# Search among crystals that contain selenium for a target longitudinal speed of sound

Among 13 crystals that contain selenium, I searched for one with a longitudinal speed of sound within 0.07 km/s of 4.66 km/s, calculating the candidates one at a time with PET-OMat-S in UPET 0.3.1.

For all candidates, the mean atomic mass was known beforehand. It is listed here.

\begin{tabular}{lrr}
\hline
candidate & structure & mean atomic mass (u) \\
\hline
Hg4TeSeS2 & Amm2 & 134.1 \\
Sc2Te2Se & P-6m2 & 84.8 \\
Mg4Hg2SeS5 & P3m1 & 61.5 \\
Pt8SeS7 & P1 & 116.5 \\
V2Se5 & Pbam & 71.0 \\
CdSnSeO2 & P4/mmm & 68.4 \\
Cd6Te3SeS2 & Cm & 100.0 \\
Pb4Se5S3 & Cm & 110.0 \\
CdPb3Te3Se & Pmmm & 149.5 \\
Mg2SeS & P3m1 & 39.9 \\
Cd7Te5Se2 & R3m & 113.1 \\
ZnCuAgSnSe4 & P1 & 83.9 \\
Cu6SeS5 & Cm & 51.7 \\
\hline
\end{tabular}

I relied on a trend seen in earlier results for crystals that contain selenium: where the mean atomic mass is higher, the longitudinal speed of sound mostly falls.

My first calculation was for Pt8SeS7. The result is 4.33 km/s. Too low, so I looked for a lower mean atomic mass and took Cd6Te3SeS2 (100.0 u). The result is 3.38 km/s. Against the rule of thumb, Cd6Te3SeS2 took the result further from the target. The mean atomic mass alone does not decide the outcome, and the search goes on. Since the result is too low, the next candidate has a lower mean atomic mass. I chose Cu6SeS5 (51.7 u), which gives 4.68 km/s. This crystal is the one I was looking for.